### Finding the strain along [100] under uniaxial stress that gives TiS3 (P2_1/m) a target volume per atom

For TiS3 (P2_1/m), we look for the strain along [100] under uniaxial stress that gives a volume per atom of 17.40 Å³ within 0.03 Å³, using LDA calculations in VASP 6.6.1. We restrict the calculations to the settings -2.4, -1.2, 0, +1.2 and +2.4 %, since the setup admits no others.

Starting at +2.4 %, we find 17.55 Å³. The current value is too high. Since stretching a crystal usually gives it more volume, the search moves to 0 %, which gives 17.24 Å³. A straight line through the two latest runs points to about +1.2 %. The closest available setting, +1.2 %, returns 17.40 Å³. With this result inside the tolerance around the target of 17.40 Å³, the search concludes after three runs.